## Exercise: tuning the density of AlPtMo6 (Pm-3) through the strain along [001] under uniaxial stress

Our target is a density of 10.646 g/cm³ for AlPtMo6 (Pm-3), with a tolerance of 0.010 g/cm³. The quantity to vary is the strain along [001] under uniaxial stress. Calculations are done with SevenNet-0 in SevenNet. Only the settings -2, -1, 0, +1 and +2 % are available for the calculations.

We begin at 0 %. The result is 10.591 g/cm³. Physics helps here: stretching a crystal usually lowers its density. The current value is too low. So we move to -2 %. Its result is 10.696 g/cm³. We draw a straight line through the last two results. It meets the target near -1.0 %. We run at -1 %, the closest setting, and get 10.644 g/cm³. This lies within the tolerance, so we are done.